Calculations with r2SCAN, performed in the unnamed code for one candidate at a time, are used to find which of 14 crystals that contain ruthenium has a net spin moment per atom of 1.02 μB to within 0.04 μB. All structures were first relaxed using PBEsol, and the present calculations were performed on these relaxed structures. The density of states near the Fermi level of each candidate is known from earlier calculations and is listed below.

| candidate | structure | DOS within 0.2 eV of the Fermi level (states/eV per atom) |
|---|---|---|
| Cr3RuAs4 | P2/m | 0.44 |
| CoRuSi2 | P2_1 | 0.07 |
| CoCu2Ru | P3m1 | 0.65 |
| Al2RuBiO6 | R3 | 0.38 |
| CoRu | CsCl type | 1.24 |
| SrRuS3 | Imma | 0.49 |
| FeNi3PtRu3 | P-4m2 | 1.02 |
| TaRuO4 | Cmmm | 0.40 |
| CoRu2Sn | Heusler | 0.77 |
| Co2RhRu2 | R3m | 1.09 |
| Sr2HfRuO6 | I4/m | 0.27 |
| CrRu3Si4 | R3 | 0.31 |
| Mn3PtRu2Sb3 | P3m1 | 0.61 |
| CaRuO3 | cubic perovskite | 0.21 |

For crystals that contain ruthenium, earlier results indicate that the net spin moment per atom is mostly larger where the density of states near the Fermi level is higher. This trend is used to choose the next candidate.

The first candidate is CoRu, with a calculated net spin moment per atom of 1.73 μB. This is too high, so a crystal with a lower density of states near the Fermi level is taken next. The choice is CoCu2Ru, with a density of states near the Fermi level of 0.65 states/eV per atom, and it gives 0.55 μB. According to a linear estimate based on the last two results, the target corresponds to a density of states near the Fermi level of about 0.89 states/eV per atom. CoRu2Sn, at 0.77 states/eV per atom, is the closest candidate remaining and gives 0.99 μB. It is thus the crystal that was sought, and the search ends here.